### Selecting a crystal with a prescribed band gap from crystals with the rock-salt structure

The search covers 11 crystals with the rock-salt structure and seeks a band gap of 4.91 eV, within 0.20 eV. The band gap of each candidate is calculated separately with PBE+D4 in the unnamed code.

Earlier calculations provide the volume per atom for all candidates. These values are collected below.

| candidate | volume per atom (Å³) |
|---|---|
| BiTe | 32.8 |
| SnO | 16.3 |
| MgS | 17.3 |
| VN | 8.5 |
| NiO | 9.1 |
| NbC | 11.1 |
| KBr | 36.0 |
| RbCl | 36.2 |
| CdO | 13.2 |
| NaH | 13.8 |
| TiC | 10.0 |

Within crystals with the rock-salt structure, earlier results link a larger volume per atom to a larger band gap in most cases. The candidates are chosen accordingly.

The first candidate is CdO, with a band gap of 0.00 eV.

This result is too low, so the next candidate has a larger volume per atom: RbCl, with 36.2 Å³. It gives 4.95 eV.

This is the crystal that was looked for, and the search ends.